### Selecting from crystals that contain tantalum by mean nearest-neighbour distance

Sought: a crystal among 14 crystals that contain tantalum with a mean nearest-neighbour distance of 2.140 Å, to within 0.030 Å. Calculations use MACE-MPA-0 in MACE, one candidate after another. The known mean atomic masses of the candidates are listed below.

| candidate | structure | mean atomic mass (u) |
|---|---|---|
| Ta2CoO6 | C2/m | 57.4 |
| Ta3As2P | Imm2 | 120.6 |
| Lu6TaNbO14 | C2/m | 70.3 |
| TaMo3 | P2/m | 117.2 |
| TiTaNb2Ru4 | Amm2 | 102.4 |
| TaNb3C4 | R-3m | 63.5 |
| TiTaO4 | P2_1/c | 48.8 |
| TaNbO5 | Pmn2_1 | 50.6 |
| HfTa2NbAl2Co6 | P3m1 | 86.7 |
| TaNbAl2Fe4 | R-3m | 68.9 |
| Ta3V3B8 | Cm | 55.9 |
| Ca2TiTaO6 | Fm-3m | 40.5 |
| TiTaCu2Ag | I4mm | 92.8 |
| Ta5NbAs2P4 | Cm | 105.9 |

Among crystals that contain tantalum, a higher mean atomic mass mostly goes with a larger mean nearest-neighbour distance, according to earlier results. The choice of candidate follows this. The first calculation, for TaNbAl2Fe4, gives 2.563 Å. Since the value is too high, Ca2TiTaO6 follows, with its lower mean atomic mass of 40.5 u. The result is 2.138 Å. It is therefore the crystal that was sought, and no further candidates need checking.